From 11 point defects in crystals that contain selenium, a crystal is to be identified whose change in volume per atom is -4.2 %, within 0.3 %. The change in volume per atom is obtained one candidate at a time from PBE+D3(BJ) calculations in VASP.

Earlier calculations provide the distance to the site's neighbours for every candidate, as shown below.

| candidate | crystal structure | defect | mean distance to neighbours (Å) |
|---|---|---|---|
| Al4TeSe2S | P3m1 | 25% Sn, +0.75% biaxial strain in the (0001) plane | 2.6951 |
| PtSn2Se5S | Cm | 20% As | 2.6583 |
| PtSnSe3S | P3m1 | As-doped, cell of 24 atoms | 2.6968 |
| WTeSe | P6_3mc | P-doped, cell of 24 atoms | 2.4107 |
| TiMoSe2S2 | P3m1 | I-doped, cell of 36 atoms | 2.7687 |
| Mo4SeS7 | P3m1 | 14.3% N | 2.0455 |
| TaNbSe3S | P3m1 | Te-doped, cell of 36 atoms | 2.7907 |
| WMoSe4 | P-6m2 | In-doped, cell of 24 atoms | 2.6898 |
| WMoSe2S2 | P-3m1 | Fe-doped, cell of 36 atoms | 2.3798 |
| HfPtSe3S | P3m1 | I-doped, cell of 24 atoms | 2.6987 |
| W2Mo2Se5S3 | P3m1 | Bi-doped, cell of 36 atoms | 2.7950 |

Among point defects in crystals that contain selenium, a larger distance to the site's neighbours has in earlier results mostly gone with a larger change in volume per atom, and the search is guided accordingly.

The first crystal calculated is Al4TeSe2S with 25% Sn, with a result of 0.5 %.

To lower the result, the search moves to a smaller distance to the site's neighbours: Fe-doped WMoSe2S2, with 2.3798 Å, gives -0.8 %.

The value is too high. Taking Mo4SeS7 with 14.3% N next, whose distance to the site's neighbours is 2.0455 Å and thus smaller, gives -4.4 %.

This crystal is therefore the one sought, and the search ends.